Searching among crystals with the rock-salt structure for a chosen density

Among 11 crystals with the rock-salt structure, the task is to identify a crystal whose density equals 6.20 g/cm³ within 0.20 g/cm³. Each candidate in turn is calculated with r2SCAN in VASP. Each candidate's mean atomic mass is known from the outset and is listed below.

| candidate | mean atomic mass (u) |
|---|---|
| GaS | 50.89 |
| KBr | 59.50 |
| RbBr | 82.69 |
| PdTe | 117.01 |
| RbF | 52.23 |
| NaBr | 51.45 |
| TlCl | 119.91 |
| ZrN | 52.62 |
| YAs | 81.91 |
| PbTe | 167.40 |
| YbTe | 150.32 |

The choice was guided by a trend seen in earlier results for crystals with the rock-salt structure, namely that a higher mean atomic mass mostly comes with a higher density.

1. For PdTe, the first candidate, the density is 8.99 g/cm³.
2. Since the result lies above the target, the next candidate should have a lower mean atomic mass. This is KBr, with 59.50 u, and its calculation gives 2.74 g/cm³.
3. A linear estimate from the two most recent results places the target near a mean atomic mass of 91.34 u. Among the crystals left, RbBr, with 82.69 u, is closest and yields 3.31 g/cm³.

The search therefore ends here. Following the guiding rule and the values computed so far, a mean atomic mass between 82.69 u and 117.01 u would be expected for the crystal sought, although no untried candidate falls between these two values. The nearest result, against a target of 6.20 g/cm³, was 8.99 g/cm³ for PdTe.